Here the goal is a net spin moment per atom of 0.603 μB, to within 0.080 μB, and the candidates are 15 crystals of space group P-3m1. Using PBEsol in FLEUR, we calculate them one at a time. The density of states near the Fermi level of every candidate is known from previous calculations. Here they are:

```
candidate  DOS within 0.2 eV of the Fermi level (states/eV per atom)
Co3Cu2                                                          0.69
Co3Cu                                                           0.76
Eu3SO2                                                          1.28
SrMn2Sb2                                                        1.20
Fe3Co2Pt                                                        1.05
CrNiSe2                                                         0.63
VCo2N3                                                          0.85
Ti4Fe2CN                                                        0.63
ZrCrN2                                                          0.37
SrMn2P2                                                         0.69
CrCuTe2                                                         0.31
Co2Cu                                                           0.74
VPtTe4                                                          0.62
Hf2VO6                                                          0.33
Sm2TeS2                                                         3.09
```

Previous results give us a rule of thumb for crystals of space group P-3m1. When their density of states near the Fermi level is higher, their net spin moment per atom is mostly larger too, and this guides the choice.

VPtTe4 goes first, and its net spin moment per atom comes out at 0.261 μB. The value lies below the target. A crystal with a higher density of states near the Fermi level should help, so Co3Cu (0.76 states/eV per atom) is next, giving 1.162 μB. That is too high, so the next pick has a lower density of states near the Fermi level: CrNiSe2, at 0.63 states/eV per atom. It gives 0.569 μB. This crystal fits the target of 0.603 μB, and the search ends here.